Searching crystals of space group P-4m2 for a target band gap

Goal: find, among 13 crystals of space group P-4m2, a crystal whose band gap is 1.44 eV within 0.10 eV. Calculations use rSCAN in GPAW 26.7.0, one candidate at a time. Relaxation of the structures was done separately, with PBEsol, ahead of these runs.

Known mean atomic mass for all candidates:

| candidate | mean atomic mass (u) |
|---|---|
| HfTiNi2Si2 | 66.7 |
| Hg2TeSe | 151.9 |
| ZrTiO4 | 33.8 |
| LuTaS4 | 80.7 |
| Ga2AsN | 57.1 |
| Cs2Pb2Br3Cl3 | 102.6 |
| LuTaO4 | 70.0 |
| ZnCdTe2 | 108.2 |
| Be4Te3Se | 62.2 |
| LuTaSe4 | 112.0 |
| YTaO4 | 55.6 |
| HfAlTlAs2 | 111.9 |
| Al3InP4 | 40.0 |

For crystals of space group P-4m2, past results show a higher mean atomic mass usually together with a smaller band gap. Candidates are picked accordingly.

For Cs2Pb2Br3Cl3, the first candidate, the calculated band gap is 2.01 eV. The result lies above the target, so the search moves to a higher mean atomic mass. LuTaSe4, at 112.0 u, gives 0.00 eV. The two most recent results, joined by a straight line, point to a mean atomic mass of roughly 105.3 u. ZnCdTe2, with 108.2 u, is the nearest remaining candidate, and its calculation gave 1.41 eV. This is the crystal we were looking for, so the search stops here.